For Mg2SeS (P3m1), the pressure is varied until the volume per atom comes to 24.1 Å³ within 0.1 Å³. Runs use GPAW with r2SCAN+D3(BJ). Each run must use one of the following settings: 0, 1, 2 and 4 GPa.

At 1 GPa, the first calculation gives 23.7 Å³.

The value is too low, and pressure lowers the volume per atom. The next setting is therefore 0 GPa, with a result of 24.1 Å³.

That is close enough to 24.1 Å³, and no further runs are made.